Aim: find the biaxial strain in the (11-20) plane at which ZnCd5Te6 (P3m1) has a density of 5.763 g/cm³, within 0.007 g/cm³. Calculations with bond-order in LAMMPS. The calculations can be done at 0, +0.75, +1.5 and +2.25 % and at no other settings.

Run 1, at 0 %, gives 5.857 g/cm³. The value is too high. Stretching a crystal usually lowers its density, so the search moves to +0.75 %, which gives 5.808 g/cm³. The last two runs, joined by a straight line, put the target near +1.44 %. At +1.5 %, the nearest setting, the result is 5.759 g/cm³. The target was 5.763 g/cm³, and this result is within tolerance. Done.